# Finding among point defects in crystals that contain tellurium a crystal with a target defect formation energy

The target was a defect formation energy of 2.4 eV, with a tolerance of 0.1 eV, and the candidates were 12 point defects in crystals that contain tellurium. Each run used PET-OMAD-S in UPET and covered a single candidate.

From earlier calculations, the outward shift of the neighbours was available for all candidates, as shown here.

| candidate | crystal structure | defect | mean outward shift of neighbours (Å) |
|---|---|---|---|
| PtBiTe | P2_13 | Te-on-Bi antisite, cell of 24 atoms | 0.0 |
| CdSn2Te3 | P-3m1 | Sn-on-Cd antisite, cell of 24 atoms | 0.1 |
| GaSb3Te4Se2 | – | Te vacancy (site 1 of 4), sheet, cell of 19 atoms | 0.2 |
| Zn2HgTe2Se | I-4m2 | Zn vacancy, cell of 29 atoms | -0.2 |
| ZnCd3Te4 | P-43m | Te vacancy, cell of 31 atoms | -0.4 |
| Zn4TeSe2S | P-42m | S-on-Se antisite, cell of 32 atoms | -0.1 |
| Cd3Te2Se | Pm | Te-on-Se antisite (site 2 of 2), cell of 24 atoms | 0.1 |
| Zn4TeSeS2 | P3m1 | Zn-on-Te antisite (site 1 of 2), cell of 48 atoms | -0.2 |
| Cd7HgTe2Se6 | Amm2 | Se vacancy (site 4 of 4), cell of 31 atoms | -0.3 |
| AgInTe2 | R3m | In vacancy, cell of 27 atoms | -0.3 |
| Ge6Te3SeS2 | P1 | Ge vacancy (site 5 of 6), cell of 23 atoms | 0.0 |
| SnPbTeS | R3m | Sn vacancy, cell of 27 atoms | 0.0 |

For point defects in crystals that contain tellurium, earlier results indicated that a larger outward shift of the neighbours mostly went with a lower defect formation energy. We used this to choose among the candidates.

1. A first run was made for the Ge vacancy in Ge6Te3SeS2, giving 0.3 eV.
2. The last value fell short of the target, so the Te vacancy in ZnCd3Te4, with its smaller outward shift of the neighbours of -0.4 Å, was calculated next, giving 2.4 eV.

With the value inside the tolerance around the target of 2.4 eV, this crystal was the answer, found after two runs.